**Choice of pressure for a target density of Al2GaAs2P (P3m1)**

Runs with GFN1-xTB in tblite 0.8.0 determine at which pressure the density of Al2GaAs2P (P3m1) comes to 3.856 g/cm³, within 0.006 g/cm³. Only the settings 0, 0.5, 1 and 2 GPa are accessible to the calculations.

Starting at 0 GPa, the result is 3.803 g/cm³. The current value is too low, and pressure raises the density. The search therefore moves to 1 GPa, which yields 3.860 g/cm³. This is within tolerance of the target, 3.856 g/cm³, and the search ends after two runs.